At which biaxial strain in the (001) plane does MgAg (CsCl type) reach a mean nearest-neighbour distance of 2.8973 Å, within 0.0020 Å? This is answered with PBE calculations in VASP 6.6.1. Only the settings -1.5, 0, +1.5 and +3 % are available for calculation.

The first run, at 0 %, gives 2.8871 Å. The last result was too low. The relevant physical fact is that stretching a crystal usually moves its atoms apart. Accordingly, +3 % was chosen next. This run gave 2.9164 Å. A linear estimate from the last two runs places the target near +1.0 %. The run at +1.5 %, the nearest available setting, gives 2.8979 Å. This result matches the target of 2.8973 Å within the tolerance. The search ends here, after three runs.